The aim is to find the biaxial strain in the (001) plane at which the mean nearest-neighbour distance of CoNi3Si2Ge2 (Pm) reaches 2.298 Å, within 0.001 Å. Calculations with PBE in VASP are used to answer this. Calculations are available only at the settings -2.25, -1.5, -0.75 and 0 %.

A first calculation at 0 % gives a value of 2.313 Å.

The value so far is too high. Since stretching a crystal usually moves its atoms apart, the next run used −0.75 %, which gave 2.308 Å.

From the last two runs, a linear estimate puts the target at roughly −2.25 %. At −2.25 %, the nearest setting available, the result is 2.298 Å.

This meets the target of 2.298 Å within the tolerance, and the search concludes after three runs.